The biaxial strain in the (0001) plane at which Fe2Ni (P-3m1) attains a Fermi velocity of 2.65 ×10⁵ m/s, within 0.01 ×10⁵ m/s, is sought through calculations with LDA in CP2K 2026.2. The calculations use structures relaxed earlier with PBE. Results are available solely for -3.6, -2.4, -1.2 and 0 %.

At 0 % the result is 2.62 ×10⁵ m/s. The next run uses -1.2 % and gives 2.65 ×10⁵ m/s. It lies on the only remaining side, because the first run, at an extreme setting, was too low. The target of 2.65 ×10⁵ m/s is thus met within the tolerance.